Which of 11 crystals of space group P4/mmm had a formation energy of 0.4328 eV/atom, within 0.0900 eV/atom? The formation energy was calculated for one candidate at a time with PBEsol in CP2K 2026.2.

The mean atomic mass was already known for every candidate, as the table below lists.

| candidate | mean atomic mass (u) |
|---|---|
| HfVNi2 | 86.7 |
| BaTaNO2 | 72.9 |
| CoNiSi2 | 43.4 |
| LaYGa2O6 | 46.3 |
| ZrTi2MoN4 | 42.4 |
| Sc2SnPbO6 | 51.2 |
| CoPtSi2 | 77.5 |
| CoPdSi2 | 55.4 |
| Ti2AlRh | 56.4 |
| PtW2Ge5 | 115.7 |
| SrMgCl4 | 42.3 |

For crystals of space group P4/mmm, earlier results suggested that a higher mean atomic mass usually meant a higher formation energy, so the search followed that lead. ZrTi2MoN4 was calculated first. Its formation energy came to -1.5518 eV/atom. That was too low, so the next candidate had a higher mean atomic mass: HfVNi2, with 86.7 u. It gave -0.2507 eV/atom. A straight line through the last two results put the target at a mean atomic mass of about 110.0 u. Of the remaining candidates, PtW2Ge5 came nearest, with 115.7 u, and it gave 0.4326 eV/atom. With that result, the search had found its crystal after three runs.